Finding a target longitudinal speed of sound within crystals of three elements

Using PBEsol in Quantum ESPRESSO, I calculate the longitudinal speed of sound of 10 crystals of three elements one at a time until one gives 6.471 km/s within 0.200 km/s.

The table gives the volume per atom of each candidate, taken from earlier calculations.

| candidate | volume per atom (Å³) |
|---|---|
| NaLi2P (Heusler) | 14.931 |
| CaZn3O4 (Pm-3m) | 10.678 |
| HfGeO4 (P2/c) | 12.170 |
| Sc3AlN4 (C2/m) | 10.476 |
| LiGaC (half-Heusler) | 10.002 |
| YGaO3 (R3c) | 11.226 |
| YCu2Pb (Heusler) | 18.333 |
| Sr3SeS2 (P-3m1) | 27.593 |
| Sc2AlN3 (I-4m2) | 12.888 |
| Al4Bi3As (P-4m2) | 29.481 |

In earlier results for crystals of three elements, the longitudinal speed of sound mostly falls as the volume per atom rises, so a larger volume per atom points to a lower longitudinal speed of sound. I picked candidates on that basis.

Starting with Sr3SeS2, I obtain a longitudinal speed of sound of 4.807 km/s.

The result is too low. I move to a smaller volume per atom and try NaLi2P (14.931 Å³), which gives 6.493 km/s.

So this crystal is the one I was looking for, found after two runs.